### Search for a target density of states near the Fermi level among crystals that contain antimony

A crystal with a density of states near the Fermi level of 0.381 states/eV per atom within 0.020 states/eV per atom is sought among 8 crystals that contain antimony. The calculations, performed one candidate at a time, employ r2SCAN+rVV10 in VASP. The geometries used here were obtained from an earlier relaxation with rVV10.

The following table gives the known mean atomic mass for all candidates.

```
candidate  structure  mean atomic mass (u)
B3SbN4         P-6m2                    26
TaSbS4         P-6m2                    72
BSbN2          P-6m2                    40
VSbS4          P-6m2                    50
BSbN2           Pmma                    40
NbSbTe4        P-6m2                   121
NbSbSe4        P-6m2                    88
NbSbS4         P-6m2                    57
```

Earlier results for crystals that contain antimony show that those with a higher mean atomic mass mostly also have a higher density of states near the Fermi level. This tendency guides the choice of candidates.

The search starts with NbSbSe4, which gives 0.780 states/eV per atom.

The value lies above the target. The next candidate, B3SbN4, has a lower mean atomic mass of 26 u and gives 0.289 states/eV per atom.

This result is too low, so a crystal with a higher mean atomic mass is chosen next: BSbN2 (P-6m2), with a mean atomic mass of 40 u. It gives 0.394 states/eV per atom.

Its result meets the target of 0.381 states/eV per atom, so this is the crystal that was looked for.